This record covers a search among 11 crystals of space group I-4 for a formation energy of -0.2005 eV/atom within 0.0500 eV/atom. The formation energy of each candidate was calculated individually, using r2SCAN in the unnamed plane-wave code. From earlier calculations, the mean nearest-neighbour distance was available for every candidate:

```
candidate    mean nearest-neighbour distance (Å)
Ba2SiGeN4                                  2.030
LaLuNb2S8                                  2.392
MnAlCdAgO4                                 1.931
AgPbBO4                                    1.682
Cd2GeSnAs4                                 2.521
MgAlGaSe4                                  2.429
CdCuAgSiTe4                                2.620
LiCdAgSiS4                                 2.275
NaAuRe2O8                                  1.863
BaCaW2S8                                   2.346
Ga2CuAgSe4                                 2.451
```

Among crystals of space group I-4, earlier data showed mean nearest-neighbour distance and formation energy mostly rising together: a larger mean nearest-neighbour distance usually meant a higher formation energy. Candidates were picked accordingly.

1. Run one was done for LiCdAgSiS4 and gave -0.8691 eV/atom.
2. Since the value fell short of the target, CdCuAgSiTe4 was chosen for its larger mean nearest-neighbour distance of 2.620 Å. The result was -0.2261 eV/atom.

This crystal fulfilled the target, -0.2005 eV/atom, and the search ended after two runs.